At which strain along [100] under uniaxial stress does the volume per atom of CaCdS2O8 (Amm2) come to 13.17 Å³, within 0.01 Å³? We settle this by calculations with SevenNet-0 in SevenNet 0.13.0. Calculations are available only at the following settings: -1.2, 0, +1.2 and +2.4 %.

A first calculation at +1.2 % yields 13.08 Å³. With the result too low, we can rely on a simple physical fact: stretching a crystal usually gives it more volume. The setting that this suggests next is +2.4 %, and it gives 13.17 Å³. With that, the target is met within the tolerance, and the search ends.